# Tuning the density of KCrF3 (C2/m) by changing the biaxial strain in the (001) plane

Here we want to know what biaxial strain in the (001) plane brings the density of KCrF3 (C2/m) to 3.213 g/cm³, within a tolerance of 0.005 g/cm³. Each step is a calculation with PET-OMat-S using UPET 0.3.1. Before you choose, check which settings are available. The calculations exist only for -2.4, -1.6, -0.8 and 0 %.

The first calculation, at 0 %, gives 3.183 g/cm³. So far the value is too low. Since stretching a crystal usually lowers its density, the next setting should lie on the side this points to, so we try -0.8 %. It gives 3.215 g/cm³. This result is close enough to the target of 3.213 g/cm³, and the search stops here after two runs. An interpolation between the runs suggests that exactly 3.213 g/cm³ lies at about -0.750 %.